The search concerns 14 crystals that contain aluminium, and the goal is a mean nearest-neighbour distance of 2.0883 Å, within 0.0300 Å. With PBEsol+D3 in SIESTA, the candidates are calculated one at a time. The table below lists the mean atomic mass of each candidate, which is already known.

| candidate | structure | mean atomic mass (u) |
|---|---|---|
| Al2Ga2Se3S | P3m1 | 58 |
| GaAlN2 | P4/mmm | 31 |
| Al2GaIn3N6 | Cm | 46 |
| AlGaIn2Sb4 | Pmm2 | 102 |
| AlB3P4 | P-43m | 23 |
| AlIn4AsP4 | Cm | 69 |
| AlGa4As4P | Cm | 64 |
| AlGa3Bi2P2 | Amm2 | 90 |
| MgAl2O4 | spinel | 20 |
| AlInHgTe4 | I-4 | 122 |
| AlIn6As7 | R3m | 89 |
| AlAs | wurtzite | 51 |
| AlAuO2 | P6_3/mmc | 64 |
| Al2O3 | R-3c | 20 |

Previous results for crystals that contain aluminium indicate that a higher mean atomic mass mostly comes with a larger mean nearest-neighbour distance. Candidates are chosen with this in mind. A first calculation, for AlIn4AsP4, yields a mean nearest-neighbour distance of 2.4832 Å. This is too high, so a crystal with a lower mean atomic mass comes next: AlB3P4, with 23 u. It gives 2.0553 Å. Fitting a straight line to the last two results gives about 27 u as the mean atomic mass for the target. With 31 u, GaAlN2 is the nearest candidate left, and it comes out at 2.0702 Å. This crystal is the one sought, and the search ends after three runs.